The aim of this experiment is to find the biaxial strain in the (0001) plane at which KSbN2O8 (R-3) has a band gap of 2.10 eV, with a tolerance of 0.02 eV. The runs use PBEsol+D3(BJ) in Quantum ESPRESSO. Before these calculations, the crystal structures had been relaxed with PBE. We can perform runs at -3, -1.5, 0, +1.5 and +3 %, but at no other settings.

Starting at 0 %, the result is 2.22 eV.
A second run at -3 % is needed, as the value is too high and one point alone cannot show which way to go. It yields 2.41 eV.
A linear estimate from the last two points puts the target near +1.9 %, so the run is made at +1.5 %, the closest setting available, and gives 2.11 eV.
That is within the tolerance, and no further run is needed.